The question to be answered is which of 14 crystals that contain gallium has a band gap of 2.32 eV, within 0.09 eV. The band gap is calculated for one candidate at a time with LDA in CP2K 2026.2. The calculations were performed on structures previously relaxed with PBEsol. Below, each candidate is listed together with its known mean atomic mass.

| candidate | structure | mean atomic mass (u) |
|---|---|---|
| GaAs | wurtzite | 72.3 |
| GaAlSb2 | R3m | 85.1 |
| GaAlAs2 | Cc | 61.6 |
| GaIn | CsCl type | 92.3 |
| Zr6Al5Ga | C2/m | 62.7 |
| Ti2Ga | P6_3/mmc | 55.2 |
| GaIn2As2P | P3m1 | 80.0 |
| VGaC2 | R3m | 36.2 |
| GaAs | zinc blende | 72.3 |
| Ga3AlN4 | Pmm2 | 36.5 |
| ScGaInN3 | P3m1 | 45.3 |
| Sc2GaN3 | P3m1 | 33.6 |
| Ga4GeSn3 | I-42m | 88.5 |
| Ga5SbAs2P2 | Cm | 68.2 |

Earlier results for crystals that contain gallium show that those with a higher mean atomic mass mostly have a smaller band gap. This is used to guide the choice of the next candidate.

1. The first candidate is ScGaInN3, and its band gap is found to be 1.42 eV.
2. As the result is too low, Sc2GaN3 is taken next, its mean atomic mass of 33.6 u being lower. The calculation gives 2.27 eV.

Since the target of 2.32 eV is met within the tolerance, this crystal is taken as the answer.